## Finding the share of S replaced by Te that gives In2SeS (single layer) a chosen band gap

The question now is at which share of S replaced by Te the band gap of In2SeS (single layer) reaches 1.17 eV, to within 0.02 eV. I answer it with PBE calculations in Quantum ESPRESSO. My calculations are limited to the following settings: 0, 25, 50, 75 and 100 %.

The first run, at 50 %, gives 1.40 eV. Too high, then. I do not yet know which way to move, so I try 100 %, which gives 1.16 eV. This is close enough to the target of 1.17 eV, and the search ends after two runs.